The task is to find, among 11 crystals of space group P4mm, a crystal whose formation energy is -1.485 eV/atom within 0.100 eV/atom. Each candidate is computed in turn with r2SCAN in VASP.

Here are the candidates together with their mean nearest-neighbour distance, taken from earlier calculations.

```
candidate	mean nearest-neighbour distance (Å)
MnCr3GaIn	2.47
NbAlRhW	2.69
NbInAg2O5	2.09
ZrHfPb2O6	2.13
K2TaNbO6	2.11
HfTiCN	2.19
HfTaNb2N4	2.21
ZrHfSn2O6	2.09
ZrHfGe2O6	2.04
TiAlRhRu	2.61
BaSrTaSnO6	2.19
```

To guide the choice, we use a trend from earlier results for crystals of space group P4mm: those with a larger mean nearest-neighbour distance mostly have a higher formation energy.

The first candidate is TiAlRhRu, whose formation energy comes out as -0.997 eV/atom.

To bring the result down, the search picks a crystal with a smaller mean nearest-neighbour distance: MnCr3GaIn (2.47 Å). It gives 0.297 eV/atom.

Contrary to expectation, MnCr3GaIn takes us further from the target, a sign that mean nearest-neighbour distance is not all that counts. We continue searching. To bring the value down, NbInAg2O5 is calculated (mean nearest-neighbour distance 2.09 Å, smaller): -1.453 eV/atom.

That result matches the target of -1.485 eV/atom, and the search stops after three runs.